The task is to find, among 13 crystals of space group P-6m2, a crystal whose Debye temperature is 324.8 K to within 3.0 K. The Debye temperature is computed with EAM in LAMMPS 22 Jul 2025, one crystal after another.

As a guide we use the mean atomic mass, known for all candidates and listed below.

| candidate | mean atomic mass (u) |
|---|---|
| Co3Cu5 | 61.82 |
| Co5Cu3 | 60.66 |
| Co3Cu | 60.09 |
| Fe2Pd | 72.70 |
| Co2CuAg | 72.32 |
| Ni2Pd | 74.60 |
| Ni3Pd | 70.62 |
| Co3Ag | 71.17 |
| CoNiPd2 | 82.62 |
| AlCo2Ag | 63.18 |
| FeCo2Pd | 70.03 |
| CoCu3 | 62.39 |
| Fe2CoNi | 57.33 |

For crystals of space group P-6m2, earlier results suggest a simple rule: a higher mean atomic mass usually means a lower Debye temperature. We let this rule steer the search.

We start with Ni3Pd and obtain 346.5 K. The value exceeds the target. Next is Ni2Pd, with a higher mean atomic mass, namely 74.60 u. The calculation gives 323.2 K. The search ends here, since this is the crystal we wanted.